I wanted to know at which strain along the line at right angles to a shortest lattice vector under uniaxial stress the mean nearest-neighbour distance of WMoTe4 (single layer) would come to 2.7029 Å, within 0.0005 Å. This was worked out with PBEsol calculations in the unnamed code. We were able to run the calculations at -1.5, -0.75, 0, +0.75 and +1.5 % and at no other settings.

At 0 %, the first calculation gave 2.7063 Å. At this point the value was too high. From physics, stretching a crystal usually moves its atoms apart. Following this, -0.75 % was run next and gave 2.7026 Å. The result was within the tolerance, and the search ended here after two runs. Interpolating between the runs, exactly 2.7029 Å would have been reached at about -0.689 %.